The question is which of 9 films with (11-20) faces reaches an ionisation energy of 5.49 eV, with a tolerance of 0.05 eV. r2SCAN+rVV10 calculations in VASP 6.6.1 test one candidate at a time. The structures used here had earlier been relaxed with r2SCAN. Earlier calculations give the band gap of each candidate, as listed below.

| candidate | crystal structure | film | band gap (eV) |
|---|---|---|---|
| Al3BiSbAs(11-20) | P3m1 | 8.6 Å | 0.957 |
| MgZnO2(11-20) | P3m1 | 9.8 Å | 2.535 |
| CsClO3(11-20) | R3m | 9.5 Å | 5.868 |
| PdTeSe(11-20) | P3m1 | 3.9 Å | 0.682 |
| AlBN2(11-20) | P3m1 | 8.6 Å | 3.153 |
| Al2GaN3(11-20) | P-3m1 | 8.7 Å | 0.860 |
| Ge3Sn(11-20) | R3m | 8.3 Å, H-capped | 1.021 |
| MgBeHgS3(11-20) | P3m1 | 7.7 Å | 2.292 |
| SiSn(11-20) | wurtzite | 8.4 Å, H-capped | 1.734 |

For films with (11-20) faces, earlier results show that the ionisation energy is mostly higher when the band gap is larger, so the next candidate is chosen with that in mind.

PdTeSe(11-20) comes first. Its ionisation energy is 4.81 eV. The value falls short, so the next candidate has a larger band gap: MgBeHgS3(11-20) (2.292 eV), giving 6.05 eV. A linear estimate puts the target near a band gap of 1.565 eV, so SiSn(11-20), the nearest remaining at 1.734 eV, comes next. The result is 4.92 eV. Going by the results so far and the rule that guided the search, the wanted crystal should have a band gap between 1.734 eV and 2.292 eV. None of the untried candidates lies in that range, so the search ends here. The closest result came from MgBeHgS3(11-20), with 6.05 eV.